## Step by step: matching a target volume per atom among crystals of space group R-3m

Which of these 9 crystals of space group R-3m has a volume per atom of 15.89 Å³, to within 0.20 Å³? To find out, we calculate the volume per atom for one candidate at a time, using EAM in LAMMPS 22 Jul 2025.

Before we start, it helps to look at the known mean atomic mass of each candidate, listed below.

```
candidate  mean atomic mass (u)
Co4Ag3Pd                  83.22
AgPd                     107.15
TaMo                     138.45
Fe4CoNi2                  57.10
CoPt                     127.01
TaMo4                    112.95
AlCu2Ag                   65.49
AgAu4                    179.15
CoNi2Pt                   92.85
```

Earlier results for crystals of space group R-3m show that those with a higher mean atomic mass mostly have a larger volume per atom as well. We can use this to guide our choice among the candidates. First we take AgAu4, for which the volume per atom is 16.92 Å³. Since the value exceeds the target, the next candidate should have a lower mean atomic mass. The calculation for TaMo, whose mean atomic mass is 138.45 u, gives 16.66 Å³. The result is above the target. Moving to a lower mean atomic mass leads to TaMo4, whose mean atomic mass is 112.95 u. The calculation gives 16.01 Å³. That is within the tolerance, which means we have found the crystal we wanted.